### Search over strain along [100] under uniaxial stress for a wanted volume per atom of Ga4Sb2AsP (Pm)

The question was at which strain along [100] under uniaxial stress the volume per atom of Ga4Sb2AsP (Pm) reaches 25.557 Å³, within 0.020 Å³. It was answered by calculations with SevenNet-l3i5 in SevenNet. No runs can be made at settings other than -2.4, -1.2, 0, +1.2 and +2.4 %.

First, a run at -2.4 % was made, giving 25.357 Å³. So far the value is too low. The next setting, 0 %, was picked on the side indicated by the fact that stretching a crystal usually gives it more volume, and it gave 25.558 Å³. The tolerance is met by this value, so the search was concluded.